## A search among crystals of three elements for a given minimum direct gap

A search was undertaken among 11 crystals of three elements for a minimum direct gap of 4.080 eV, within 0.100 eV. Candidates are treated individually, with LDA in Quantum ESPRESSO.

The mean nearest-neighbour distance of each candidate is known from earlier calculations and is listed below.

| candidate | structure | mean nearest-neighbour distance (Å) |
|---|---|---|
| Mg4ZnO5 | Immm | 2.0783 |
| Al4AsP3 | P-43m | 2.3673 |
| Ag2BrCl | R-3m | 2.7161 |
| ZrHfO4 | Pmmn | 2.0649 |
| YPtSb | half-Heusler | 2.8043 |
| ZrHf3O8 | C2/m | 2.0672 |
| BaHF | half-Heusler | 2.6423 |
| CaCN2 | R-3m | 1.5222 |
| Cd5Te4S | R3m | 2.6939 |
| ZrHfO4 | Cmmm | 2.0581 |
| Ga5InN6 | P-3m1 | 2.1162 |

For crystals of three elements, a larger mean nearest-neighbour distance has mostly been accompanied by a smaller minimum direct gap in earlier results. This relation is used to direct the search. The search started from YPtSb, for which the calculated minimum direct gap is 0.433 eV. The last result is too low, so a crystal with a smaller mean nearest-neighbour distance was taken next: ZrHfO4 (Cmmm), with a mean nearest-neighbour distance of 2.0581 Å. It gave 3.658 eV. The result lies below the target. Accordingly, CaCN2 was selected, whose mean nearest-neighbour distance of 1.5222 Å is smaller. Its calculation yielded 4.128 eV. This crystal meets the requirement, and the search is accordingly closed.